### Crystals of space group Pmm2 selected by maximum zone-centre phonon frequency without LO shift

Among 13 crystals of space group Pmm2, one with a maximum zone-centre phonon frequency without LO shift of 162 cm⁻¹ within 20 cm⁻¹ is sought. Candidates are calculated one after another using PBE in the unnamed code. The table below lists the candidates together with their known mean atomic mass.

<table>
<tr><th>candidate</th><th>mean atomic mass (u)</th></tr>
<tr><td>SrHf2SnO6</td><td>66</td></tr>
<tr><td>CuAg5Sn2</td><td>105</td></tr>
<tr><td>GeSnPbC</td><td>103</td></tr>
<tr><td>Si2GeC</td><td>35</td></tr>
<tr><td>KLaSn2O6</td><td>51</td></tr>
<tr><td>In2CuAg4Au</td><td>115</td></tr>
<tr><td>BaSrZr2O6</td><td>50</td></tr>
<tr><td>VSnPbC</td><td>97</td></tr>
<tr><td>ZnAg6Si</td><td>93</td></tr>
<tr><td>SrHgPI</td><td>112</td></tr>
<tr><td>SrCaZr2O6</td><td>41</td></tr>
<tr><td>Mg2CdHgSe4</td><td>85</td></tr>
<tr><td>LiInTeO</td><td>66</td></tr>
</table>

In earlier work on crystals of space group Pmm2, crystals with a higher mean atomic mass were mostly found to have a lower maximum zone-centre phonon frequency without LO shift. The search uses this tendency to select candidates.

SrHf2SnO6 is taken first and gives 727 cm⁻¹. This is too high, so a crystal with a higher mean atomic mass is taken next: In2CuAg4Au, whose mean atomic mass is 115 u. It gives 158 cm⁻¹. This crystal thus meets the target of 162 cm⁻¹ within the tolerance and ends the search after two runs.